**Looking through crystals of space group P4/mmm for a given density of states near the Fermi level**

Which of these 13 crystals of space group P4/mmm has a density of states near the Fermi level of 0.12 states/eV per atom, within 0.03 states/eV per atom? I answered this with r2SCAN+rVV10 calculations in VASP, one candidate after another. The geometries come from an earlier relaxation with r2SCAN.

Each candidate is listed with its mean atomic mass, known beforehand.

```
candidate,mean atomic mass (u)
Ca2YPC,42.41
BaCaTa2O6,63.53
Nb2AgRu,98.69
HfTiCN,63.09
NbCo6Mo,67.81
Al2NiRh,53.89
TiAlRu2,69.25
TaNbCN,74.97
Mg2ZnCuO4,30.19
BaSrTa2O6,68.28
LaTiAl2O6,33.67
Ba2NbPbO6,67.08
LaTiSeO2,59.55
```

In earlier results for crystals of space group P4/mmm, the mean atomic mass and the density of states near the Fermi level mostly rise together, with a higher mean atomic mass usually meaning a higher density of states near the Fermi level. This guides my choice.

Starting with Nb2AgRu, I obtain a density of states near the Fermi level of 0.92 states/eV per atom. That is too high, so I take a crystal with a lower mean atomic mass: Ca2YPC, with 42.41 u. It gives 0.12 states/eV per atom. That matches the target of 0.12 states/eV per atom, so the search ends here after two runs.